The task is to find the biaxial strain in the (001) plane at which LuAlGa2O6 (Cm) has a minimum direct gap of 2.78 eV, to within 0.03 eV. Calculations with PBE+D3(BJ), performed in GPAW 26.7.0, provide the answer. The crystal structures had been relaxed with PBE before these calculations. The setup permits calculations at -3, -1.5, 0, +1.5 and +3 %, and no other values can be chosen.

The run at 0 % serves as a starting point and gives 2.53 eV.
This is too low. Since a single run does not show in which direction to proceed, a second run is made at -3 %. It gives 2.78 eV.
The result falls within the tolerance, and the search stops after two runs.